### Crystals of space group P4mm: selection by effective electron mass

Goal: an effective electron mass of 0.474 mₑ, within 0.009 mₑ, among 10 crystals of space group P4mm. Method LDA, program SIESTA, one crystal per run. Before the runs, all structures had been relaxed with PBEsol.

Band gap for each candidate, from earlier calculations:

| candidate | band gap (eV) |
|---|---|
| ZrSnPb2O6 | 2.2 |
| HfGeO3 | 1.4 |
| Ba2Sr2Zr3HfO12 | 3.2 |
| Ba2Sr2ZrHf3O12 | 3.4 |
| HfSnO3 | 1.3 |
| CaHfO3 | 3.5 |
| SrHfO3 | 3.6 |
| HfSnPb2O6 | 2.3 |
| ZrHfPb2O6 | 2.1 |
| Sr2ZrHfO6 | 3.3 |

The choice of candidates relies on earlier results for crystals of space group P4mm, in which a larger band gap has mostly come with a larger effective electron mass.

Start with ZrSnPb2O6: 0.407 mₑ. Below target, so larger band gap next: Ba2Sr2Zr3HfO12, band gap 3.2 eV, gives 0.471 mₑ. Accepted as the crystal looked for. Total: two runs.